The aim was to find which of 10 crystals of space group Immm had a formation energy of -2.626 eV/atom, within 0.090 eV/atom. The formation energy was calculated for one candidate at a time with PBE+U in VASP.

The volume per atom of each candidate was known from earlier calculations and is listed below.

| candidate | volume per atom (Å³) |
|---|---|
| GdAl4Ga2Fe6 | 14.2 |
| LaEuCo2Ge4 | 19.1 |
| EuFe10W2 | 13.6 |
| Ca3Mn2O5 | 13.2 |
| Eu3Co6Sn5 | 20.2 |
| YMn3Fe4O12 | 10.6 |
| EuIn6Ag6 | 22.1 |
| SrCaCr4O8 | 13.5 |
| Gd3Ga8Au3 | 19.5 |
| Eu3Zn7Ir4 | 20.4 |

In earlier results for crystals of space group Immm, those with a larger volume per atom mostly also had a higher formation energy, and this trend guided the search. The first candidate was EuIn6Ag6, with a formation energy of -0.179 eV/atom. To bring the value down, a smaller volume per atom was needed. Ca3Mn2O5, with a volume per atom of 13.2 Å³, came next and gave -2.604 eV/atom. The value was within the tolerance, so this crystal was taken as the result of the search.